# Finding the strain along [100] under uniaxial stress that gives Al2CuO4 (Imma) its target maximum atomic spin moment

This search fixes the strain along [100] under uniaxial stress for which Al2CuO4 (Imma) reaches a maximum atomic spin moment of 0.580 μB, give or take 0.001 μB. Calculations: PBEsol, SIESTA. Before these calculations, another method, r2SCAN, relaxes the crystal structures. The setup allows runs at -3, -2, -1 and 0 % and at no other settings.

We start at 0 % and get 0.584 μB.

The value from the first run, at an end of the range, is too high. The search therefore continues on the remaining side with -2 %, and the result is 0.580 μB. This is within the tolerance, so the search stops here.